Picking from films that contain copper by surface energy

I look for a surface energy of 0.64 J/m², within 0.05 J/m², among 9 films that contain copper. The calculations are done with r2SCAN+D4 in the unnamed code, one crystal at a time. Here is the mean nearest-neighbour distance of each candidate, as found in earlier calculations.

| candidate | crystal structure | film | mean nearest-neighbour distance (Å) |
|---|---|---|---|
| Al3Cu2(11-20) | P-3m1 | 6.1 Å | 2.471 |
| Cu2SiS3(110) | Cmc2_1 | 5.4 Å | 2.141 |
| GaCuO2(10-10) | R-3m | 6.9 Å | 1.839 |
| SrCu2O3(100) | Pmmn | 4.0 Å | 1.933 |
| Ba2Cu2O3(100) | C2/m | 6.5 Å | 1.970 |
| CaCu2S2(11-20) | P-3m1 | 3.8 Å | 2.324 |
| Li4CuAgSb2(11-20) | R3m | 9.2 Å | 2.634 |
| LaCuO2(10-10) | R-3m | 7.8 Å | 1.894 |
| In2CuAsSe2(100) | I-4m2 | 8.4 Å | 2.499 |

Earlier results for films that contain copper show that those with a larger mean nearest-neighbour distance mostly have a lower surface energy. I use this to guide my choice.

1. For GaCuO2(10-10), the first candidate, I find 2.16 J/m².
2. Since the value lies above the target, I choose a crystal with a larger mean nearest-neighbour distance. This is Li4CuAgSb2(11-20) (2.634 Å), which gives 0.62 J/m².

The result lies within the tolerance of the target, which makes this the crystal I wanted.